### Biaxial strain in the (001) plane required for a specified volume per atom in ScAl (CsCl type)

The task is to determine the biaxial strain in the (001) plane that brings the volume per atom of ScAl (CsCl type) to 18.06 Å³ within 0.02 Å³. All runs use LDA in VASP. Only the settings -2.4, -1.2, 0, +1.2 and +2.4 % can be run.

The first run, at 0 %, gives 18.15 Å³. The current value is too high. Since stretching a crystal usually gives it more volume, the next run uses −2.4 %. It gives 18.01 Å³. From a straight line through the two latest results, the target falls at roughly −1.5 %. The closest available setting is −1.2 %. It yields 18.06 Å³. This satisfies the tolerance, so no further runs are needed. Total: three runs.